We calculate the elastic constant C12 of 13 crystals of space group R-3m one by one with PET-OMAD-S+D3(BJ) in UPET until one lands within 2 GPa of 148 GPa.

For each candidate, the formation energy is known from earlier calculations and appears in the following table.

```
candidate,formation energy (eV/atom)
Y2Al3In3N8,-0.8841
Sc6AlN7,-2.1042
Sc5Al2N7,-1.9741
Sc6GaN7,-1.9538
SiGe5N8,-0.4423
Si3Ge3N8,-0.8180
GaAlN2,-0.8870
Y2ScGaN4,-1.5692
ZnSiN2,-0.6412
ScGaN2,-1.2412
ScInN2,-1.0623
YScGa2N4,-1.1339
GaInN2,-0.0784
```

The choice draws on earlier results for crystals of space group R-3m: where the formation energy is higher, the elastic constant C12 is mostly higher as well. The first candidate is ScInN2, with an elastic constant C12 of 131 GPa. Too low. The next choice is SiGe5N8, with a higher formation energy of -0.4423 eV/atom, and it returns 152 GPa. A linear estimate places the target at about -0.5604 eV/atom in formation energy, so we run ZnSiN2, whose formation energy of -0.6412 eV/atom is nearest. The result is 146 GPa. The result lies within the tolerance, so this is the crystal we look for, found after three runs.